**Screening of films that contain oxygen for a target ionisation energy**

From a set of 11 films that contain oxygen, a crystal with an ionisation energy of 7.639 eV, within 0.200 eV, is to be found by successive LDA calculations with VASP 6.6.1. The band gap of each candidate, as known from earlier calculations, is listed in the following table.

| candidate | crystal structure | film | band gap (eV) |
|---|---|---|---|
| ScAlCu2O4(11-20) | P-3m1 | 7.5 Å | 1.74 |
| CaMoO4(001) | I4_1/a | 13.8 Å | 3.29 |
| SiGeO4(100) | P-42_1m | 8.5 Å | 3.10 |
| GaAgO2(11-20) | P3m1 | 4.6 Å | 1.07 |
| BaBiClO2(100) | Cmcm | 8.7 Å | 1.63 |
| CdO(110) | – | 14 Å, Cd at the surface | 0.28 |
| CsKO(110) | half-Heusler | 9.3 Å | 1.14 |
| TiSiO4(010) | Cmmm | 9.4 Å | 0.53 |
| CO2(100) | P4_12_12 | 6.0 Å | 4.59 |
| HfSiO4(110) | I4_1/amd | 4.6 Å | 3.98 |
| Mg4CdO5(010) | Immm | 6.5 Å | 2.29 |

Among films that contain oxygen, a higher ionisation energy has mostly been found together with a larger band gap in earlier work. The selection is guided accordingly.

1. Calculation of the first candidate, CsKO(110), gives 2.527 eV.
2. Since this result is too low, a crystal with a larger band gap is selected next: CO2(100), with 4.59 eV, which gives 8.881 eV.
3. A linear estimate from the last two results puts the target near a band gap of 3.92 eV. The nearest remaining candidate, HfSiO4(110), with 3.98 eV, yields 8.142 eV.
4. Linear estimation based on the last two results indicates a band gap of roughly 3.56 eV. The candidate nearest to this, CaMoO4(001) at 3.29 eV, results in 7.642 eV.

This result is within the tolerance, so this crystal was identified as the one sought.